## Adjusting the share of Se replaced by S to set the lattice parameter c of La2Se2O (P2_1/c)

For La2Se2O (P2_1/c), the aim was to find the share of Se replaced by S at which the lattice parameter c came to 7.280 Å, to within 0.030 Å. This was done by calculations with PBEsol, using VASP 6.6.1. Calculations could be performed at 0, 12.5, 62.5, 87.5 and 100 %, and at these settings alone.

A first run was made at 62.5 %. It gave 7.181 Å.

As the result lay below the target and the direction was not yet known, a second run was made at 12.5 %. This gave 7.349 Å.

Neither of the neighbouring settings 12.5 % and 62.5 % gave a result within the tolerance, although the target of 7.280 Å lay between them. Of the two, 12.5 % was closer, with 7.349 Å. By a straight line between the results, the target corresponded to about 33 %.